For CuAgAu2Sn2 (Immm), the strain along [100] under uniaxial stress was sought at which the density equals 11.573 g/cm³ to within 0.005 g/cm³, using VASP with r2SCAN. Only the settings -2, -1, 0, +1 and +2 % can be used for the runs.

The first setting tested was +1 %, giving 11.525 g/cm³. It is known that stretching a crystal usually lowers its density. Because the current value is too low, 0 % was chosen next, and it yielded 11.557 g/cm³. The change was in the right direction but insufficient, and -1 % was therefore tried next, yielding 11.584 g/cm³. Neither -1 % nor 0 % gives a result within the tolerance of the target, although 11.573 g/cm³ lies between the two. No further settings are available between them. The best result is 11.584 g/cm³, obtained with -1 %, and the target corresponds to about -0.6 % on a straight line between the two results.